We determine the pressure at which H3SeC4 (P2_1/c) attains a density of 2.666 g/cm³ to within 0.020 g/cm³, using rVV10 in the unnamed code. Runs can be carried out only at 0, 1, 2, 3 and 4 GPa, with no intermediate settings.

The first run, at 0 GPa, gives 2.245 g/cm³. The value obtained so far is too low. It is known that pressure raises the density, so the search moves to 2 GPa and obtains 2.493 g/cm³. A straight line through the last two runs reaches the target at about 3.4 GPa. The nearest available setting, 3 GPa, gives 2.578 g/cm³. The last two results, joined by a straight line, meet the target at roughly 4.0 GPa. At 4 GPa, the nearest setting, the calculation yields 2.652 g/cm³. This value falls inside the tolerance, which concludes the search.